The question addressed here is which strain along [100] under uniaxial stress gives SiSn (Imm2) a transverse strain of -0.23 %, with a tolerance of 0.04 %. The answer is obtained from PBEsol calculations in SIESTA. Runs can be carried out at -2, -1, +1 and +2 % only.

At -1 %, the starting point, the calculation returns 0.22 %. With the value too high, the relation that a crystal that is stretched in one direction usually shrinks across it determines the side on which to continue. The run at +2 % returns -0.45 %. On a linear estimate from the last two runs, the target lies near +1.0 %. The closest setting available is +1 %, and the result there is -0.22 %. As this lies within the tolerance, the search terminates here.

A complete record of the runs described above, in the order of execution, is given below.

```
strain (%)  transverse strain (%)
-1                           0.22
2                           -0.45
1                           -0.22
```